## Searching crystals that contain oxygen for a wanted electronic permittivity

We looked for a crystal with an electronic permittivity of 5.207, give or take 0.200, among 9 crystals that contain oxygen. Candidates were calculated one by one with LDA in Quantum ESPRESSO. Earlier calculations give the band gap of each candidate, listed below.

| candidate | band gap (eV) |
|---|---|
| HfO2 (P4_2/nmc) | 4.54 |
| Sr2ZrTiO6 (Fm-3m) | 2.46 |
| CsTaO3 (cubic perovskite) | 1.76 |
| SiO2 (P4_32_12) | 5.58 |
| BaTiO3 (cubic perovskite) | 1.81 |
| ZrSiO4 (F-43m) | 4.82 |
| BaZrO3 (cubic perovskite) | 3.18 |
| MgSnO3 (R-3) | 2.89 |
| Mg2TiSiO6 (R3) | 3.52 |

The choice is guided by earlier results for crystals that contain oxygen, where the electronic permittivity is mostly lower when the band gap is larger.

Starting with BaZrO3, we get 4.923. Since that is too low, we pick MgSnO3, whose band gap is smaller at 2.89 eV. Its result is 3.870. Against the rule of thumb, MgSnO3 moved the result away from the target. The band gap clearly isn't the whole story, so the search goes on. Since that is too low, we pick CsTaO3, whose band gap is smaller at 1.76 eV. Its result is 6.372. Going by a linear estimate through the last two results, the target needs a band gap of about 2.29 eV. Next is Sr2ZrTiO6, closest at 2.46 eV, which gives 5.312. That fits, so the search stops with this crystal.